## Finding a crystal with a given effective hole mass among crystals of three elements

This study searches among 12 crystals of three elements for one with an effective hole mass of 0.464 mₑ, to within 0.070 mₑ, calculating candidates one by one with rSCAN in VASP. The calculations start from structures that had previously been relaxed with r2SCAN.

For each candidate, the minimum direct gap has been computed before. The following table lists these values.

| candidate | structure | minimum direct gap (eV) |
|---|---|---|
| Ga5As3P2 | Imm2 | 1.41 |
| Na2TaO3 | C2/m | 1.20 |
| SiGe5N8 | R-3m | 2.69 |
| TaNbS5 | Pmm2 | 1.16 |
| Zn5HgTe6 | Pm | 1.17 |
| Cu7AgO4 | C2/m | 0.68 |
| Ta2Nb4O15 | Cm | 3.15 |
| KNaBr2 | P-3m1 | 4.82 |
| YBiO3 | P-3m1 | 2.73 |
| Zn6Se5S | Cm | 1.89 |
| ScBiO3 | P-3m1 | 2.35 |
| In3AsP2 | I-4m2 | 0.65 |

The search is guided by a trend seen in earlier results for crystals of three elements, where a larger minimum direct gap mostly comes with a larger effective hole mass.

Starting with Na2TaO3, we obtain 1.831 mₑ. As the result exceeds the target, we turn to a crystal with a smaller minimum direct gap, namely Cu7AgO4 (0.68 eV), which yields 0.655 mₑ. To bring the value down toward the target, we move to a smaller minimum direct gap with In3AsP2, whose minimum direct gap is 0.65 eV. Its result is 0.124 mₑ. What the results and the search rule suggest is a crystal with a minimum direct gap from 0.65 eV to 0.68 eV. No candidate that has not yet been tried lies in that interval. The search is therefore closed after three runs without a match, and the closest value reached was that of Cu7AgO4, at 0.655 mₑ.